The question for AlAgSeS (Cc) is this: at which biaxial strain in the (010) plane does its minimum direct gap come to 2.546 eV, within 0.006 eV? Calculations with HSE06@PBE in GPAW 26.7.0 will tell us. The starting point for these calculations was a set of structures already relaxed with PBE. The calculations, however, can be carried out only at -1.5, -0.75, 0, +0.75 and +1.5 %, so any answer has to come from among these settings.

Starting at 0 %, we obtain 2.521 eV. This is too low, and a single run does not tell us which way to move, so we make a second run at -0.75 %. It gives 2.549 eV. That falls within the tolerance, so no further runs are needed, and the search is complete after two runs.